### Finding the strain along [001] under uniaxial stress that gives Fe3CoB4 (Pm) a target maximum atomic spin moment

The question is at which strain along [001] under uniaxial stress the maximum atomic spin moment of Fe3CoB4 (Pm) reaches 1.236 μB, within 0.006 μB. This is answered by calculations with PBEsol in VASP 6.6.1. Only a fixed set of settings can be used for the runs, namely -2, -1, 0, +1 and +2 %.

At 0 %, a value of 1.190 μB is obtained. Because the value lies below the target and the direction is unknown after one run, a run at +2 % followed. It gives 1.255 μB. A linear estimate from the last two runs puts the target at about +1.4 %. The closest setting available, +1 %, was used and gives 1.223 μB. Neither +1 % nor +2 % gives a result within tolerance, although the target of 1.236 μB lies between them and no setting exists in between. The nearer of the two is +1 %, at 1.223 μB. Interpolating linearly, the target would be reached at about +1.4 %.